This search targets a volume per atom of 31.284 Å³, within 0.020 Å³, for CrI2 (P2_1), varying the strain along [100] under uniaxial stress. All runs use PBE+D3(BJ) in GPAW. Runs can be performed at -3, -2, -1 and 0 %, and at no other setting.

Run 1 is made at 0 % and gives 31.414 Å³. It is known that stretching a crystal usually gives it more volume. As the value was too high, the search moved to -2 %, and the result was 31.125 Å³. From a straight line through the two latest runs, the target lies at about -0.9 %. The nearest setting available is -1 %. It gives 31.278 Å³. The result agrees with the target of 31.284 Å³ within the tolerance, so no further runs were made.